For K2Se (antifluorite), which share of Se replaced by S brings the lattice parameter a to 7.482 Å? We accept a result within 0.010 Å. Calculations are done with PET-OMat-S+D3(BJ), using UPET 0.3.1. Runs are possible only at 0, 25, 50, 75 and 100 %.

First run: 25 %. Result: 7.545 Å. The result lies above the target. To see which way to move, we run at 50 %. The value there is 7.476 Å.

The tolerance is met, and no further run is needed. Interpolated between runs: 7.482 Å at about 47.8 %.